Tuning the density of Mn2SeS (P-6m2) by strain along [1-100] under uniaxial stress

To see at which strain along [1-100] under uniaxial stress Mn2SeS (P-6m2) attains a density of 5.728 g/cm³, within 0.010 g/cm³, we run a sequence of calculations with PBEsol in VASP 6.6.1. The calculations are limited to a fixed set of settings, namely -2, -1, 0, +1 and +2 %, and no values in between are available.

Starting at -2 %, we find 5.880 g/cm³.
The value so far is too high. Since stretching a crystal usually lowers its density, the next setting should lie on the side this indicates, and so we take 0 %, which gives 5.771 g/cm³.
The straight line through the two most recent results crosses the target close to +0.8 %. So we run at +1 %, the nearest setting, and get 5.722 g/cm³.
The result is close enough to the target of 5.728 g/cm³, and no further runs are needed.

For reference, all of these runs are collected here in the order they were carried out.

| strain (%) | density (g/cm³) |
|---|---|
| -2 | 5.880 |
| 0 | 5.771 |
| 1 | 5.722 |